Screening crystals that contain magnesium by volume per atom

This entry follows a search among 11 crystals that contain magnesium for a volume per atom of 24.6 Å³, to within 0.6 Å³. Each candidate was calculated in turn with PBE in CP2K. We already know the mean atomic mass for all candidates, as shown below.

<table>
<tr><th>candidate</th><th>structure</th><th>mean atomic mass (u)</th></tr>
<tr><td>MgAl</td><td>R-3m</td><td>25.6</td></tr>
<tr><td>MgSnN2</td><td>R3m</td><td>42.8</td></tr>
<tr><td>MgSi2B2</td><td>Pnnm</td><td>20.4</td></tr>
<tr><td>MgZnSi2O6</td><td>R3</td><td>24.2</td></tr>
<tr><td>MgV2O6</td><td>Amm2</td><td>24.7</td></tr>
<tr><td>MgTa2O6</td><td>Amm2</td><td>53.6</td></tr>
<tr><td>MgF2</td><td>fluorite</td><td>20.8</td></tr>
<tr><td>MgHfB2O6</td><td>R-3</td><td>32.0</td></tr>
<tr><td>MgHgTeSe</td><td>P4/mmm</td><td>107.9</td></tr>
<tr><td>Ca2MgZnPd</td><td>Imm2</td><td>55.3</td></tr>
<tr><td>MgZn3CdSe5</td><td>R3m</td><td>72.8</td></tr>
</table>

Among crystals that contain magnesium, a higher mean atomic mass has mostly gone with a larger volume per atom in earlier results, and the search uses this.

Starting with MgHfB2O6, the calculated volume per atom is 10.1 Å³. The value falls short, which points to a crystal with a higher mean atomic mass. Next is MgHgTeSe (107.9 u), giving 25.8 Å³. That is too high, so a crystal with a lower mean atomic mass comes next: MgZn3CdSe5, with a mean atomic mass of 72.8 u. It gives 25.7 Å³. Since the value is too high, the next candidate should have a lower mean atomic mass. That is Ca2MgZnPd, at 55.3 u, and it yields 24.5 Å³. The search is finished: this is the crystal that was sought, found after four runs.